**Tuning the density of Zr2HfTiO8 (C222) by biaxial strain in the (001) plane**

This entry seeks the biaxial strain in the (001) plane at which Zr2HfTiO8 (C222) has a density of 5.244 g/cm³. A deviation of 0.007 g/cm³ is accepted. The runs use PW91 in SIESTA. The permitted settings are 0, +1.2, +2.4 and +3.6 %. Runs at other settings are not possible.

The first run, at 0 %, gives 5.384 g/cm³. The result up to now is too high. The relevant fact is that stretching a crystal usually lowers its density. This points toward +2.4 %. At +2.4 % the value is 5.290 g/cm³. By a linear estimate, the target lies near +3.6 %. The next run uses +3.6 %, which is nearest. It gives 5.247 g/cm³. The tolerance is met. The search is complete after three runs.